At which strain along [001] under uniaxial stress does Lu2S3 (Pnma) have a volume per atom of 20.21 Å³, to within 0.02 Å³? We address this with PET-OMat-S calculations in UPET. Runs were possible only at the settings -2, -1, 0, +1 and +2 %.

Run one is at 0 %, with a result of 20.35 Å³.

The result so far is too high. It is known that stretching a crystal usually gives it more volume. The next run therefore uses −2 %. It gives 20.17 Å³.

Since the target falls between the values at −2 % and 0 %, we run at −1 %. This gives 20.26 Å³.

The target of 20.21 Å³ is not reached within the tolerance by any available setting. It lies between the results of the neighbouring settings −2 % and −1 %. The nearer result is 20.17 Å³, obtained with −2 %. A linear estimate places the target at about −1.6 %.

The following table repeats each run from the text above in sequence.

```
strain (%)  volume per atom (Å³)
0                          20.35
−2                         20.17
−1                         20.26
```